# Searching crystals that contain tin for a given minimum direct gap

Find which of 16 crystals that contain tin has a minimum direct gap within 0.10 eV of 1.15 eV. Each candidate is calculated in turn, using PBEsol in GPAW. Earlier calculations give the volume per atom of each candidate, listed below.

```
candidate	volume per atom (Å³)
Hf2SnPbO6 (P4/mmm)	14.0
Si2GeSnO8 (P1)	15.3
Ba3Hf2SnO9 (P-3m1)	14.3
Sn2P2O7 (P2_1/c)	15.2
CdHgSn2Te4 (Cm)	30.8
TiSnO4 (I-4m2)	12.7
ZnSnP2 (I-42d)	22.3
SrHfTiSnO6 (F-43m)	12.8
TiSnO4 (C2)	23.6
Hf2SiSnO8 (I-4m2)	12.0
KLaTiSnO6 (F-43m)	12.5
HfSn2Pb3O9 (Cmmm)	13.7
Ti3SnSe8 (P-4)	27.4
Sn3N4 (P6_3/m)	16.5
KYSn2O6 (Fm-3m)	13.0
Rb2SnBr6 (Fm-3m)	33.3
```

For crystals that contain tin, earlier results show the minimum direct gap is mostly smaller where the volume per atom is larger. That points the way.

1. The first candidate is TiSnO4 (C2). Its minimum direct gap comes out at 2.36 eV.
2. The value is too high. Moving to a larger volume per atom, Rb2SnBr6 (33.3 Å³) gives 1.13 eV.

Result: Rb2SnBr6 gives 1.13 eV, which meets the target. Two runs were needed in all.